This search aims to identify, among 11 crystals of space group P2_1/c, one whose minimum direct gap equals 5.6 eV within 0.2 eV. The minimum direct gap of each candidate is computed individually with HSE06@PBE in GPAW. Structural relaxation had been performed separately, with PBE, before the values reported here were computed.

The candidates are listed below together with their mean atomic mass, which is known in advance.

| candidate | mean atomic mass (u) |
|---|---|
| HfSiO4 | 45.1 |
| Ca3WO6 | 40.0 |
| MgBeTe4 | 90.6 |
| HfO2 | 70.2 |
| AgP2 | 56.6 |
| SnPSe3 | 77.3 |
| Ba2Bi2O5 | 85.8 |
| NaSb | 72.4 |
| GePSe3 | 68.1 |
| Mg3P2O8 | 20.2 |
| Y2MgZrO6 | 38.9 |

For crystals of space group P2_1/c, the minimum direct gap is mostly smaller where the mean atomic mass is higher, according to earlier results. This relation informs the selection. The first crystal taken up is GePSe3, and its minimum direct gap is found to be 2.3 eV. Because the result lies below the target, the choice falls on a crystal with a lower mean atomic mass, namely Y2MgZrO6 (38.9 u). The calculated value is 5.9 eV. A linear estimate through the last two points indicates a mean atomic mass of about 41.3 u for the target. The remaining candidate nearest to this is Ca3WO6, at 40.0 u, which gives 5.1 eV. The search was closed after three runs. The range in which the sought mean atomic mass should lie, 38.9 u to 40.0 u, was inferred from the accumulated results and the guiding rule. No untried candidate falls within it. The closest result was 5.9 eV, obtained for Y2MgZrO6.